On the biaxial strain in the (0001) plane required for a given band gap in Ga2TeSe (P-6m2)

The question addressed here is what biaxial strain in the (0001) plane gives Ga2TeSe (P-6m2) a band gap of 0.451 eV, allowing a deviation of 0.050 eV. It is answered by calculations with SCAN in VASP. Before these calculations, all structures were relaxed with PBE+D3(BJ). The setting may take the values -2.4, -1.2, 0 and +2.4 % and no others.

Starting at 0 %, the calculation returns 0.338 eV. As the value falls short of the target and the direction is not yet known, the next run is placed at −1.2 %. It gives 0.612 eV. Between the adjacent settings −1.2 % and 0 %, the results bracket the target of 0.451 eV, yet both lie outside the tolerance. The best available choice is therefore 0 %, which gives 0.338 eV. By linear interpolation, the target corresponds to about −0.5 %.